Target: a band gap of 3.2 eV, within 0.2 eV, among 12 crystals of space group C2/m that contain oxygen. Each candidate is calculated with HSE06@PBE in GPAW 26.7.0, one after the other. Before these calculations, all structures had been relaxed with PBE.

The known mean atomic mass of the candidates is as follows.

| candidate | mean atomic mass (u) |
|---|---|
| ZnGa4CdO8 | 41.76 |
| Sr2MgB2O6 | 28.83 |
| AlInSi2O7 | 28.18 |
| Mg4SiGeO8 | 23.28 |
| SnPbO3 | 74.78 |
| Lu2O3 | 79.59 |
| LiPbIO | 89.26 |
| NaLi3H8Cl4O4 | 12.88 |
| Y4NbBi2SbO14 | 55.10 |
| MgSnO3 | 38.20 |
| Na2ZnGeO4 | 31.00 |
| YAl3O6 | 26.58 |

The choice of candidate follows a trend from earlier results for crystals of space group C2/m that contain oxygen: where the mean atomic mass is higher, the band gap is mostly smaller. The first run, for AlInSi2O7, yields a band gap of 4.5 eV. Since the value is above the target, a crystal with a higher mean atomic mass is chosen next. This is Y4NbBi2SbO14, at 55.10 u, and it gives 3.3 eV. The result is close enough to the target, and the search stops at this crystal.